# A wanted maximum zone-centre phonon frequency without LO shift among crystals that contain gallium

Question: which of 11 crystals that contain gallium reaches a maximum zone-centre phonon frequency without LO shift of 426 cm⁻¹, within 20 cm⁻¹? I answer it one calculation at a time, with PET-MAD-S 1.6+D3(BJ) in UPET. From previous calculations, the candidates have the following bulk moduli:

```
candidate          bulk modulus (GPa)
AlGaIn4As6 (Cm)                 60.56
Y2Sc2GaInN6 (C2)               162.70
ScAlGaN3 (I4mm)                231.77
GaIn2SbP2 (P3m1)                60.98
Sc2Al2GaN5 (C2/m)              228.99
Ga4InAs5 (I-4)                  62.92
AlGa4N5 (R3m)                  196.36
Ga5AsP4 (R3m)                   77.79
Y6AlGaN8 (C2/m)                170.47
Ga2CdS4 (spinel)                85.35
Ga3In2N5 (C2)                  170.32
```

I rely on a trend seen in earlier results for crystals that contain gallium: a higher bulk modulus usually means a higher maximum zone-centre phonon frequency without LO shift.

I start with AlGaIn4As6. Its maximum zone-centre phonon frequency without LO shift comes out at 343 cm⁻¹. That is below the target. Next is Ga2CdS4, with a higher bulk modulus of 85.35 GPa. Result: 413 cm⁻¹. That matches 426 cm⁻¹, so the search ends here.